The goal is to find the pressure at which the lattice parameter a for ZrTiSiGe (Pm) comes to 2.916 Å, within 0.006 Å. I ran PET-OMAD-S calculations in UPET at several settings. Only 0, 4, 8 and 12 GPa are available as settings for the runs, so intermediate values can't be checked directly.

Starting at 0 GPa, the result is 2.958 Å.
As the value is too high and pressure usually shortens the lattice parameters, the search shifts to 4 GPa. That run gave 2.913 Å.
This one is inside the tolerance, which ends the search.